### The share of Te replaced by Sb needed for a chosen lattice parameter c in MgCd4Te4Se (Cm)

The question is at which share of Te replaced by Sb the lattice parameter c of MgCd4Te4Se (Cm) reaches 11.119 Å, within 0.004 Å. We answer it with PET-OMat-S+D3(BJ) calculations in UPET 0.3.1. Any run has to use one of 0, 8.33, 12.5 and 25 %. Settings in between are not available.

We start at 8.33 % and get 11.128 Å.

Too high, and with a single point the direction is unclear. A second run at 25 % gives 11.341 Å.

The result moved away from the target, so the next run is at 0 %, the other way: 11.119 Å.

So 0 % does it, giving 11.119 Å. In total we needed three runs.